### Finding the pressure that gives SiS2 (P3_221) a chosen electronic permittivity

At which pressure does the electronic permittivity of SiS2 (P3_221) come to 6.85, within 0.04? Calculations with PBEsol in the unnamed code answer this. Runs are available only at the following settings: 0, 1.5, 3 and 4.5 GPa.

At 0 GPa, the starting point, the result is 6.31.

Since the first value, taken at one end of the available settings, was too low, the remaining candidates all lie on a single side. Next comes 1.5 GPa, and it gives 6.59.

Drawing a straight line through the last two results puts the target near 2.9 GPa. The closest setting on offer is 3 GPa, and it gives 6.86.

This is close enough to 6.85, so no further runs are needed.

The table below lists all of these runs in the order in which they were made.

\begin{tabular}{lr}
\hline
pressure (GPa) & electronic relative permittivity \\
\hline
0 & 6.31 \\
1.5 & 6.59 \\
3 & 6.86 \\
\hline
\end{tabular}